Memo: which of the crystals that contain magnesium meets the wanted density

The question is which of 13 crystals that contain magnesium has a density of 4.4 g/cm³, within 0.1 g/cm³. I calculate the density with LDA in Quantum ESPRESSO, one candidate at a time. The mean atomic mass is already known for every candidate and is listed below.

```
candidate	mean atomic mass (u)
Mg3ZnO4 (Pm-3m)	25
MgSiN2 (Pna2_1)	20
RbMgH3 (cubic perovskite)	23
MgScB4 (Pmmm)	19
La2MgGeO6 (R-3)	47
MgTiO3 (P4mm)	24
MgCl2 (R-3m)	32
MgS (wurtzite)	28
MgTiO3 (R-3)	24
Mg2Pb (antifluorite)	85
MgCdSe2 (P3m1)	74
Mg3SeS2 (P-3m1)	36
MgSe (rock salt)	52
```

I picked the candidate using earlier results for crystals that contain magnesium, where the density is mostly higher when the mean atomic mass is higher.

Starting with MgS, I obtain a density of 2.1 g/cm³. Below the target, so next comes MgCdSe2, whose mean atomic mass is higher at 74 u. It gives 4.7 g/cm³. Above the target, so next comes MgSe, whose mean atomic mass is lower at 52 u. It gives 4.4 g/cm³. This is the crystal I was looking for, so the search ends here.